## Identifying a crystal with a specified effective hole mass among single layers

A search was undertaken among 12 single layers for an effective hole mass of 2.9 mₑ, within 0.1 mₑ. Candidates are treated individually, with rVV10 in the unnamed plane-wave code.

The table below records the band gap of the candidates, taken from earlier calculations.

```
candidate   band gap (eV)
MgMn2O8              1.77
PtSn2Se3S3           0.91
WMoO6                1.23
MoSe2                1.40
CrClO                0.83
Th2SeS5              1.52
MoTe2                1.03
GeSnF4               3.91
FeSn2C6N6            3.43
ScSiSe3              1.23
TiGeTe6              0.36
Pt2Sn3S10            1.52
```

Within single layers, earlier results suggest that the effective hole mass is mostly larger where the band gap is larger. The candidates are chosen with this in mind.

The first candidate is ScSiSe3, whose effective hole mass comes out as 0.3 mₑ. Because the result is too low, a candidate with a larger band gap followed, namely FeSn2C6N6 with 3.43 eV. The calculated value is 2.9 mₑ. The result matches the target of 2.9 mₑ, so this is the crystal that was looked for.